# A crystal with a set maximum zone-centre phonon frequency without LO shift among crystals that contain oxygen

Search over 10 crystals that contain oxygen. Target maximum zone-centre phonon frequency without LO shift: 722.40 cm⁻¹ within 20.00 cm⁻¹. Each candidate is a separate MACE-MPA-0 calculation in MACE.

Known mean nearest-neighbour distances from earlier calculations, listed by candidate:

| candidate | structure | mean nearest-neighbour distance (Å) |
|---|---|---|
| Ba4BiPO | I4mm | 2.89 |
| FeIrBi2O6 | P4mm | 2.07 |
| Sr3ZnO4 | Cmmm | 2.39 |
| Sr2ZrSnO6 | I4/m | 2.19 |
| RbCaHfNbO6 | F-43m | 2.20 |
| BaHf3O6 | P4/mmm | 2.23 |
| Si3GeO8 | Immm | 1.79 |
| CaHfTa2O8 | P2 | 1.98 |
| CoHgPt2O4 | P2/m | 1.98 |
| SiO2 | P6_322 | 1.62 |

Earlier results for crystals that contain oxygen show a trend. Those with a larger mean nearest-neighbour distance mostly have a lower maximum zone-centre phonon frequency without LO shift. This guides the choice of the next candidate.

Candidate 1 is RbCaHfNbO6. The calculated maximum zone-centre phonon frequency without LO shift is 840.57 cm⁻¹. Too high. So the next pick has a larger mean nearest-neighbour distance. Sr3ZnO4, with 2.39 Å, gives 468.56 cm⁻¹. A straight line through the last two results puts the target at a mean nearest-neighbour distance of about 2.26 Å. BaHf3O6 comes nearest among those left, at 2.23 Å. It gives 722.23 cm⁻¹. This is the crystal that was looked for. The search ends here.